Which of these 15 crystals of space group Cm that contain carbon has a minimum optical phonon frequency of 108.76 cm⁻¹, within 5.00 cm⁻¹? We find out by calculating one candidate after another with PET-OMat-S in UPET. Earlier calculations give the bulk modulus for each candidate, as follows.

| candidate | bulk modulus (GPa) |
|---|---|
| Ta5NbC2N4 | 292 |
| GeSn6C | 42 |
| Si3Ge4Sn2C | 67 |
| ZrTi6C2N5 | 251 |
| Nb3CrC2 | 208 |
| Si7Ge8C | 77 |
| SiC11 | 352 |
| Si4PbC5 | 177 |
| Nb3CrC2N2 | 293 |
| Si6SnC | 90 |
| Ta2WMo3C6 | 302 |
| Ti2InCN2 | 198 |
| TiTa5C2N4 | 285 |
| LuScC3N6 | 110 |
| Si2SnC3 | 171 |

In earlier results for crystals of space group Cm that contain carbon, bulk modulus and minimum optical phonon frequency mostly rise together: a higher bulk modulus, a higher minimum optical phonon frequency. That tells us where to look. Nb3CrC2N2 first. Its minimum optical phonon frequency is 173.85 cm⁻¹. Above target. Next is Nb3CrC2, with a lower bulk modulus of 208 GPa. Result: 153.11 cm⁻¹. The result is above the target, so we move to a lower bulk modulus. Si2SnC3 has 171 GPa and gives 110.89 cm⁻¹. That settles it. This crystal is the one looked for.